For KNa2Sb (Heusler), we look for the pressure at which the maximum zone-centre phonon frequency without LO shift comes to 174.74 cm⁻¹, within 2.00 cm⁻¹. Each run is a calculation with PBEsol in VASP 6.6.1. Calculations are available only at the following settings: 0, 1.5, 3 and 6 GPa.

At 0 GPa, the first calculation gives 145.76 cm⁻¹. Since the first run already sat at one end of the range of settings and its value was too low, the remaining candidates all lie on one side of it. Of these, 1.5 GPa comes next, and it gives 157.59 cm⁻¹. From a straight line through the two most recent results, the target lies at about 3.7 GPa. So the next run is at 3 GPa, the nearest available setting. It gives 174.26 cm⁻¹. This is within the tolerance of the target, so the search ends here.